## How the pressure sets the Fermi velocity of AgW3 (Cmmm)

Our aim is a Fermi velocity of 5.58 ×10⁵ m/s for AgW3 (Cmmm), within 0.01 ×10⁵ m/s, by choosing the pressure. We find the right setting through PBEsol calculations done with GPAW 26.7.0. We are restricted here to a fixed set of settings, namely 0, 1.5, 3 and 4.5 GPa.

We begin at 3 GPa, which gives 5.53 ×10⁵ m/s.

This is too low, and a single run does not tell us which way to go, so we make a second run at 1.5 GPa. It gives 5.48 ×10⁵ m/s.

By a linear estimate through the last two runs, the target lies near 4.5 GPa. The run at 4.5 GPa, the nearest available setting, gives 5.58 ×10⁵ m/s.

Since this falls within the tolerance, the search ends after three runs.